**Tuning the density of Ba3ZrTi2O9 (Amm2) by biaxial strain in the (001) plane**

For Ba3ZrTi2O9 (Amm2), which biaxial strain in the (001) plane gives a density of 6.130 g/cm³ within 0.010 g/cm³? Calculations with PBEsol in the unnamed plane-wave code decide. The admissible settings are -1, 0, +1 and +2 %, and no others.

Starting at +2 %: 6.047 g/cm³. The value is too low. Given that stretching a crystal usually lowers its density, the appropriate next setting is +1 %. The run with +1 % gives 6.136 g/cm³.

The result lies within the tolerance around the target 6.130 g/cm³. The search stops after two runs. Interpolation between the runs places exactly 6.130 g/cm³ at about +1.07 %.